The task is to tune the share of Se replaced by S for MoTeSe (single layer) until its mean nearest-neighbour distance is 2.57 Å, give or take 0.01 Å. Each run is a Stillinger-Weber calculation in LAMMPS 22 Jul 2025. The setting is limited to a fixed set. It can take 0, 25, 50, 75 and 100 %, and nothing in between.

Starting at 50 % gives 2.55 Å. The value is too low. We do not yet know the direction, so we try 75 %. This gives 2.54 Å. The last step went the wrong way. So the next run is on the other side, at 25 %. It gives 2.57 Å. Close enough. The search stops after three runs.